We seek the pressure at which LiAgO (half-Heusler) has a density of 5.8 g/cm³, to within 0.1 g/cm³, and determine it with PBE calculations in CP2K 2026.2. We are restricted to the settings 0, 5, 10 and 20 GPa, since these are the only ones for which calculations can be run.

At 0 GPa, the starting point, the result is 5.4 g/cm³. The value so far is too low. Since pressure raises the density, the next setting lies on the side that corrects this, and it is 10 GPa. It gives 6.1 g/cm³. The last two runs, joined by a straight line, point to roughly 5.7 GPa. At 5 GPa, the nearest available setting, the result is 5.8 g/cm³. The target of 5.8 g/cm³ is thus met within the tolerance, and the search ends.